### Search over biaxial strain in the (001) plane for a target volume per atom in Nb3WO8 (P2/m)

Sought here is the biaxial strain in the (001) plane at which Nb3WO8 (P2/m) attains a volume per atom of 11.78 Å³, within 0.02 Å³, as calculated with r2SCAN in VASP. For this search, the permitted settings are -2, -1, 0, +1 and +2 % and no others.

Starting at 0 %, the calculation yields 11.61 Å³. So far the value is too low. Since stretching a crystal usually gives it more volume, the next setting lies on the side that corrects this, and +1 % gives 11.70 Å³.

The last two runs, joined by a straight line, point to about +1.9 %. Taking the nearest setting, +2 %, gives 11.77 Å³. This lies within the tolerance, and the search ends here.